The question is which of 11 single layers has an effective electron mass of 0.083 mₑ, within 0.020 mₑ. I calculated candidates one at a time using PBEsol in GPAW. The crystal structures were relaxed with r2SCAN before these calculations.

The minimum direct gap of each candidate is already known from earlier calculations, and I list it in the table below.

```
candidate,minimum direct gap (eV)
ZnSn3O4,2.721
CdI2,2.823
BiSbS3,1.268
SnPHO3,4.257
In3Se2S,1.608
ScBiSb2S6,1.544
ZnI2,2.486
BiSbSe3,1.069
Ga3Se2S,2.162
BiSbTe3,1.058
MgSn3O4,2.743
```

The choice follows a trend seen earlier among single layers, where a larger minimum direct gap mostly goes with a larger effective electron mass. First candidate: ZnSn3O4, with 0.625 mₑ. Since the result is above the target, I picked ScBiSb2S6, with a smaller minimum direct gap of 1.544 eV. Its result is 0.277 mₑ. Above the target, so I went to a smaller minimum direct gap. BiSbS3 (1.268 eV) gives 0.199 mₑ. Too high. I moved to BiSbSe3, whose minimum direct gap is smaller at 1.069 eV, and got 0.122 mₑ. To bring the value down I chose BiSbTe3, with a smaller minimum direct gap (1.058 eV). It gives 0.095 mₑ. That is close enough to 0.083 mₑ, so the search ends with this crystal.